## A search of crystals that contain selenium for a given minimum direct gap

Calculations with PBE in FLEUR are used to search 12 crystals that contain selenium for one with a minimum direct gap of 2.93 eV, within 0.10 eV. Only one candidate is calculated at a time. Before the values were computed, the structures were relaxed with LDA. Values of mean atomic mass, already available for all candidates, are listed here.

```
candidate    structure  mean atomic mass (u)
ZnSe          wurtzite                 72.18
FeRuSe4           P2/m                 78.80
Cu2Se            Pn-3m                 68.69
BeSe       zinc blende                 43.99
Ge3TeSeS          P3m1                 76.09
ZnCdSe2          P-4m2                 83.93
ZrHfSe4          P-4m2                 97.60
Pb3TeSeS          P3m1                143.37
Mg5SeS4         I4/mmm                 32.87
MgPbSe2           P3m1                 97.36
MgZnSe2           P3m1                 61.91
Mg2SeS             R3m                 39.91
```

The selection is guided by earlier results for crystals that contain selenium, in which a higher mean atomic mass mostly accompanies a smaller minimum direct gap. The search is begun with ZnCdSe2, for which 0.97 eV is obtained. Since the result falls short of the target, the next candidate should have a lower mean atomic mass. Mg2SeS is chosen (39.91 u), and 2.87 eV is obtained. This crystal meets the target within the tolerance, and no further candidates are examined after two runs.